The aim of this search is to identify, among 11 crystals of two elements, one whose Young's modulus equals 88 GPa to within 5 GPa. Each candidate was calculated individually with UPET at the PET-OMat-S level.

The table below gives the volume per atom of each candidate, taken from earlier calculations.

```json
[
  {"candidate": "NiAg3", "structure": "Cu3Au type", "volume per atom (Å³)": 15.960},
  {"candidate": "YBr3", "structure": "ReO3 type", "volume per atom (Å³)": 43.545},
  {"candidate": "La2Ag17", "structure": "R-3m", "volume per atom (Å³)": 20.362},
  {"candidate": "Gd2O3", "structure": "P-3m1", "volume per atom (Å³)": 14.469},
  {"candidate": "Cu3Pb", "structure": "Pmmn", "volume per atom (Å³)": 16.131},
  {"candidate": "Sc4Te3", "structure": "R-3m", "volume per atom (Å³)": 26.122},
  {"candidate": "Co7Ni", "structure": "Pmm2", "volume per atom (Å³)": 10.790},
  {"candidate": "Si11Sn", "structure": "Cm", "volume per atom (Å³)": 21.462},
  {"candidate": "Fe3Co7", "structure": "P3m1", "volume per atom (Å³)": 10.780},
  {"candidate": "GeSb", "structure": "rock salt", "volume per atom (Å³)": 24.760},
  {"candidate": "La2Ge", "structure": "P6_3/mmc", "volume per atom (Å³)": 28.402}
]
```

Previous results for crystals of two elements show a general tendency for the Young's modulus to be lower when the volume per atom is larger, and candidates were chosen with this in mind.

The first calculation, for Co7Ni, yields a Young's modulus of 237 GPa.

As the result exceeds the target, we turned to La2Ge, whose volume per atom is larger (28.402 Å³). The calculated value is 48 GPa.

A linear estimate from the two most recent results places the target near a volume per atom of 24.675 Å³. The nearest remaining candidate is GeSb, with 24.760 Å³, which yields 53 GPa.

The result is under the target, so we moved to La2Ag17, a crystal with a smaller volume per atom (20.362 Å³). Its value is 54 GPa.

Being below the target, this result points to a smaller volume per atom. NiAg3, with 15.960 Å³, was therefore calculated next and gives 86 GPa.

This is the crystal sought, identified after five runs.